Calculations with HSE06+D3(BJ) in VASP were run on one candidate at a time to find which of 9 films that contain antimony had an electron affinity of 3.768 eV, within 0.030 eV. Before these calculations, the structures had been relaxed with r2SCAN.

Earlier calculations had already given band gap for every candidate. These values are listed below.

```
candidate	crystal structure	film	band gap (eV)
GaIn2Sb2As(010)	Imm2	6.6 Å	0.577
Ga2InSbAs2(11-20)	P3m1	4.3 Å	2.073
In2SbP(11-20)	P3m1	8.9 Å	1.650
AlIn2SbAs2(100)	Imm2	8.7 Å	1.625
In3Sb2As(100)	I-4m2	9.0 Å	1.212
GaIn2SbAs2(010)	Imm2	6.4 Å	0.780
Ga4Sb3As(010)	Cm	6.4 Å	0.614
Al2InSb2As(010)	Cm	6.6 Å	0.817
Ga3Sb2As(010)	Imm2	19.0 Å	0.978
```

The choice was guided by earlier results for films that contain antimony: in most of them, a larger band gap came with a smaller electron affinity. The first calculation, for GaIn2SbAs2(010), gave 4.080 eV. To bring the value down toward the target, Ga3Sb2As(010) was taken next for its larger band gap of 0.978 eV. The result was 3.940 eV. A straight line through the last two results put the target at a band gap of about 1.221 eV. Of the remaining candidates, In3Sb2As(100) came nearest, with 1.212 eV, and it gave 3.765 eV. This crystal met the tolerance, and the search ended with it. In total, three runs were made.